We want to find the share of S replaced by Se at which the density of TaSN (P4/nmm) reaches 10.69 g/cm³, within 0.05 g/cm³. To answer this, we run PET-OMat-S calculations in UPET 0.3.1. Calculations can be run only at the settings 0, 25, 50, 75 and 100 %.

At 0 %, the first calculation yields 9.72 g/cm³. Since the first run sat at an extreme setting and gave too low a value, only one direction is left to search. The next run used 25 %. It gave 9.98 g/cm³.

By a linear estimate through the last two runs, the target lies near 93 %. The run at 100 %, the nearest available setting, gives 10.70 g/cm³. This is within the tolerance, so the search ends here.